Selecting from crystals of three elements by Debye temperature

Our task is to find, among 11 crystals of three elements, a crystal whose Debye temperature is 176.52 K, within 10.00 K. Each candidate is calculated in turn with MACE-MPA-0, using MACE 0.3.16. Earlier calculations have already provided the mean nearest-neighbour distance for all candidates. They are collected in the following table.

```
candidate	mean nearest-neighbour distance (Å)
CoCu2Mo (P4mm)	2.5624
ZrMnF6 (Fm-3m)	2.0560
LaCo4Ni (Cmmm)	2.4996
Ni4Si3Ge (P2_1)	2.2990
Sr3PN (Pm-3m)	2.7494
BaZrSi2 (Amm2)	2.7563
LuPtBi (half-Heusler)	2.8758
Fe2CoPt (P4mm)	2.5420
AlCoAg (P3m1)	2.5385
ZrVN2 (R-3m)	2.1548
In5Cu6Ag (P3m1)	2.6608
```

For crystals of three elements, earlier results suggest that mean nearest-neighbour distance and Debye temperature mostly move in opposite directions. A candidate with a larger mean nearest-neighbour distance is therefore likely to have a lower Debye temperature, and we choose accordingly. First we calculate ZrMnF6 and find 370.86 K. The value lies above the target. Moving to a larger mean nearest-neighbour distance, we calculate LaCo4Ni, whose mean nearest-neighbour distance is 2.4996 Å, and get 321.41 K. Too high, then, and so the next candidate should have a larger mean nearest-neighbour distance. We take BaZrSi2 (2.7563 Å) and find 272.52 K. The result is above the target. We therefore try LuPtBi, with a larger mean nearest-neighbour distance of 2.8758 Å, and obtain 179.38 K. This value is within the tolerance, so this crystal is the one we wanted.